A search was made for the biaxial strain in the plane normal to [001] at which the band gap of CsPbBr3 (cubic perovskite) equals 0.97 eV to within 0.02 eV, using PBEsol as implemented in the unnamed plane-wave code. Only the settings -3, -2.4, -1.8, -1.2, -0.6 and 0 % can be examined, as the runs are restricted to these values.

Starting at 0 %, the calculation gives 1.43 eV. With the first run placed at one end of the range of settings and its result too high, the remaining candidates all lay on one side, and the following run, at −1.2 %, gave 1.27 eV. From the last two runs, a linear estimate puts the target at roughly −3.45 %. The closest setting that can be used is −3 %, where the value is 0.98 eV. This lies within the tolerance, and the search ended there.